The aim is to find the strain along [010] under uniaxial stress at which the minimum direct gap of CdPb5Te6 (C2/m) reaches 0.866 eV, within 0.005 eV. Calculations with PBE in Quantum ESPRESSO answer this. Only the settings 0, +1.5, +3 and +4.5 % were available for the runs.

The starting point is 0 %. It gives 0.946 eV. Since the first setting lies at one end of the range, a result that is too high leaves only one side open. The search moves to +3 %. This run gives 0.869 eV. The target is reached at +3 %, with 0.869 eV. In total, two runs were made.